We wish to identify which of 12 crystals of three elements comes within 0.100 eV of a minimum direct gap of 4.469 eV. Each candidate is calculated separately in GPAW 26.7.0 with revPBE. Before these calculations were made, the structures were relaxed with r2SCAN.

For every candidate the mean atomic mass is already known, as listed in the following table.

| candidate | structure | mean atomic mass (u) |
|---|---|---|
| Al2BN3 | P3m1 | 17.80 |
| ZrTiO4 | P2_1 | 33.85 |
| Ti3GeO8 | Pmmm | 28.69 |
| MgCO3 | R-3c | 16.86 |
| NaAuTe4 | P2/c | 121.73 |
| Si3GeO8 | C2/m | 23.74 |
| Cd2P3I | C2/c | 74.11 |
| Cs2SnI6 | Fm-3m | 127.33 |
| HfTi3O8 | C2/m | 37.51 |
| MnCO3 | R-3c | 22.99 |
| HfSiO4 | Fmmm | 45.10 |
| ZrTi3O8 | Pmmm | 30.23 |

Earlier results for crystals of three elements show that those with a higher mean atomic mass mostly have a smaller minimum direct gap. We use this trend to guide our choice.

For the first run we choose ZrTiO4, and obtain 2.549 eV. We are below the target, so we look for a lower mean atomic mass. The choice falls on MgCO3, with 16.86 u, which gives 5.779 eV. If we draw a straight line through the last two results, we expect the target near a mean atomic mass of 23.75 u. The closest remaining crystal is Si3GeO8 (23.74 u), which yields 4.082 eV. A linear estimate from the last two results suggests a mean atomic mass of roughly 22.17 u. Among those left, MnCO3 is the nearest, at 22.99 u. Its result is 2.420 eV. Contrary to the rule of thumb, MnCO3 moves the result away from the target. We should keep in mind that other factors besides the mean atomic mass play a part. We are below the target, so we look for a lower mean atomic mass. The choice falls on Al2BN3, with 17.80 u, which gives 4.545 eV. Its value matches the target of 4.469 eV within the tolerance, so this crystal is the one we sought.